Suppose we need a crystal with a mean nearest-neighbour distance of 2.633 Å, within 0.010 Å, from a set of 10 crystals of space group P3m1. Calculations with rev-vdW-DF2 in VASP are done for one candidate after another.

We already know the mean atomic mass of every candidate, as the table below shows.

```
candidate,mean atomic mass (u)
ZrSeS,67
GeBiSb3Se7,100
VSbS3,54
W2Sn2Se7S,99
TiPtSe2S2,78
Al2In2AsN3,50
ZrTaTeSe3,106
Ti2MoSe4S2,64
Sn3Se2S4,71
HfMoTe3Se,123
```

Since earlier results for crystals of space group P3m1 show that a higher mean atomic mass mostly goes with a larger mean nearest-neighbour distance, this trend serves as a guide in the search.

The search opens with ZrTaTeSe3, whose mean nearest-neighbour distance is 2.692 Å. This is too high, so we turn to a crystal with a lower mean atomic mass: W2Sn2Se7S, with 99 u. It gives 2.635 Å. This is the crystal we wanted, and the search ended after two runs.